**A wanted Debye temperature and where to find it among crystals of three elements**

In this example we search 14 crystals of three elements for a Debye temperature of 525.3 K, allowing 20.0 K, and we calculate the Debye temperature of one candidate at a time with PET-OMat-S in UPET 0.3.1.

We already know the mean atomic mass of all the candidates, and it is given in the following table.

```
candidate,mean atomic mass (u)
Ru2MoSi6 (Immm),51.84
WMoB (P3m1),96.87
Ta3NbCo8 (R3m),92.27
Co3Pd2Pt2 (I4/mmm),111.40
ZrNbCu2 (Amm2),77.81
CoIr2Ru3 (C2/m),124.43
Ti4CN3 (I4/mmm),30.69
NiPd5Te6 (P-3m1),113.03
LaY3Al8 (C2/m),51.79
ZrHfN2 (Fdd2),74.43
AlFe2Sn (P-3m1),64.35
ScAl5N6 (P3m1),21.99
CrW2O9 (Cmmm),46.97
Ni3Ru2Si10 (Immm),43.94
```

Within crystals of three elements, earlier results show that a lower Debye temperature is mostly found together with a higher mean atomic mass, and we let this guide the choice.

1. For the first candidate, Ta3NbCo8, the Debye temperature comes to 438.3 K.
2. Since the value is too low, the search turns to a lower mean atomic mass, choosing ZrNbCu2 (77.81 u). It gives 190.3 K.
3. The rule of thumb fails for ZrNbCu2, whose result lies further from the target, and this reminds us that the mean atomic mass is not the only influence. We carry on with the search. To raise the result, a candidate with a lower mean atomic mass is selected: ScAl5N6 (21.99 u), giving 791.1 K.
4. A straight line through the last two results puts the target at a mean atomic mass of about 46.69 u. Of the crystals left, CrW2O9 comes nearest, with 46.97 u, and it gives 543.4 K.

With this result inside the tolerance, we have found the crystal we were looking for.